The aim here is to find the biaxial strain in the (0001) plane at which AlGaPN (P3m1) has a density of 3.762 g/cm³, to within 0.007 g/cm³. The runs were done with PBE+D3(BJ) in VASP 6.6.1. Bear in mind that we can only look at -0.8, 0, +0.8 and +1.6 %, since those are the settings for which runs can be done here.

Starting from 0 %, the first result is 3.859 g/cm³. The value so far is too high. Since stretching a crystal usually lowers its density, the next setting to try is +0.8 %, which gives 3.812 g/cm³. From the last two runs, a linear estimate places the target at about +1.65 %. At +1.6 %, the closest available setting, the result is 3.765 g/cm³. That is close enough to the target of 3.762 g/cm³, and the search ends.